Strain along [0001] under uniaxial stress needed for a target band gap in Li2NbBiO6 (R-3)

The strain along [0001] under uniaxial stress giving Li2NbBiO6 (R-3) a band gap of 1.49 eV (within 0.01 eV) is sought. Each run uses PBEsol in CP2K. Runs are available only at -0.75, 0, +0.75 and +1.5 %.

Run 1, at -0.75 %: 1.52 eV. Result of the first run is above the target. That run already sat at the limit of the range, so the search can only move one way. +0.75 % gives 1.46 eV.

From a linear fit to the last two runs, target near 0.00 %. Closest setting 0 % gives 1.49 eV. The result is close enough to 1.49 eV. Search ends.